We want to find the pressure at which BAs (zinc blende) has a lattice parameter a of 4.722 Å, give or take 0.005 Å. To get there, we run PBEsol in GPAW. Keep in mind that the choices are 0, 2.5, 5 and 10 GPa. We can't do a run at any other setting.

We start at 0 GPa and get 4.774 Å. So far the result is too high. The physics helps here: pressure usually shortens the lattice parameters. Following that, we pick 5 GPa, which comes out at 4.722 Å. This result meets the target within the tolerance, and with two runs made, we're finished.